This report covers a search among 12 crystals that contain silver for a basal-plane Drude plasma energy of 6.562 eV within 0.100 eV. Each candidate is calculated separately with PBE in VASP 6.6.1.

Starting point: Fermi velocity per candidate, from earlier calculations.

```
candidate  structure  mean Fermi velocity (×10⁵ m/s)
NiAgRu2         P4mm                           3.174
CuAgSn2        P-3m1                          10.235
AlCoAgPt        P4mm                           2.747
AlAgPtIr        P4mm                           4.667
AlCoAg          P3m1                           3.120
CdAg         WC type                          12.528
TiAl2Ag        P-6m2                           3.698
AgPt          P4/mmm                           5.551
In3Ag         P4/mmm                           9.742
CoAg          P4/nmm                           3.653
Cu2AgSn        P-6m2                           8.696
CoAg           P-3m1                           4.653
```

For crystals that contain silver, earlier results link a higher Fermi velocity to a mostly higher basal-plane Drude plasma energy. The next candidate is chosen on that basis.

First candidate: CdAg. Calculated basal-plane Drude plasma energy: 8.787 eV. The value exceeds the target. Next is AgPt, which has a lower Fermi velocity (5.551 ×10⁵ m/s). Result: 7.448 eV. This is too high, so a crystal with a lower Fermi velocity is next: CoAg (P4/nmm), with 3.653 ×10⁵ m/s. It gives 6.529 eV. This is the crystal that was looked for, and the search ends.